### A wanted maximum zone-centre phonon frequency without LO shift sought among crystals with the zinc-blende structure

Among 10 crystals with the zinc-blende structure, one with a maximum zone-centre phonon frequency without LO shift of 104 cm⁻¹, within 20 cm⁻¹, is sought. The maximum zone-centre phonon frequency without LO shift is calculated for one candidate after another with r2SCAN in GPAW. Each candidate is listed below with its mean atomic mass, known in advance.

| candidate | mean atomic mass (u) |
|---|---|
| ZnS | 49 |
| HgTe | 164 |
| AlAs | 51 |
| HgSe | 140 |
| InAs | 95 |
| MgTe | 76 |
| BAs | 43 |
| CdS | 72 |
| GaAs | 72 |
| MgO | 20 |

For crystals with the zinc-blende structure, a higher mean atomic mass has mostly been found together with a lower maximum zone-centre phonon frequency without LO shift. The next candidate is chosen on this basis. For MgTe, taken first, the maximum zone-centre phonon frequency without LO shift is found to be 239 cm⁻¹. This is too high, so a crystal with a higher mean atomic mass is taken next: InAs, with 95 u. It gives 211 cm⁻¹. As the value is too high, HgSe is calculated next, its mean atomic mass being higher at 140 u. The result is 118 cm⁻¹. The crystal sought is thus found after three runs.